We searched 11 crystals of the NiAs type for a maximum zone-centre phonon frequency without LO shift of 222.01 cm⁻¹ (within 8.00 cm⁻¹). The maximum zone-centre phonon frequency without LO shift of each candidate was computed in turn with PBEsol in VASP.

The mean atomic mass of each candidate is already available, as the following table shows.

| candidate | mean atomic mass (u) |
|---|---|
| PdS | 69.24 |
| CuBi | 136.26 |
| PtSb | 158.42 |
| CoB | 34.87 |
| FePd | 81.13 |
| CoAs | 66.93 |
| CoRu | 80.00 |
| ScTe | 86.28 |
| AlAs | 50.95 |
| PbSe | 143.09 |
| AlCu | 45.26 |

For crystals of the NiAs type, earlier results indicate that the maximum zone-centre phonon frequency without LO shift is mostly lower where the mean atomic mass is higher. We rely on this when choosing candidates.

The search starts with CoB, which gives 767.51 cm⁻¹.

The result exceeds the target, which points to a higher mean atomic mass. We therefore take PtSb (158.42 u) and obtain 188.38 cm⁻¹.

A straight line through the last two results puts the target at a mean atomic mass of about 151.25 u. Of the candidates left, PbSe comes nearest, with 143.09 u, and it gives 145.84 cm⁻¹.

Contrary to the rule of thumb, PbSe takes us further from the target. The mean atomic mass evidently does not decide everything, and the search goes on. Being below the target, this calls for a candidate with a lower mean atomic mass. CuBi, at 136.26 u, gives 202.15 cm⁻¹.

To bring the result up, we pick a crystal with a lower mean atomic mass, namely ScTe (86.28 u), and obtain 228.82 cm⁻¹.

That result lies within the tolerance, which makes this crystal the one sought. The search took five runs in total.